Calculations in VASP with BEEF-vdW are used here. They should find the biaxial strain in the (100) plane at which BaSrO4 (Cmmm) reaches a volume per atom of 16.420 Å³, within 0.020 Å³. Only a limited set of settings is available. It consists of -1, -0.5, 0, +0.5 and +1 %.

First try: 0 %. This gives 16.174 Å³. Here the result is too low. It is known that stretching a crystal usually gives it more volume. Following this, we try +1 %. It yields 16.407 Å³. That is close enough to 16.420 Å³. The search stops after two runs.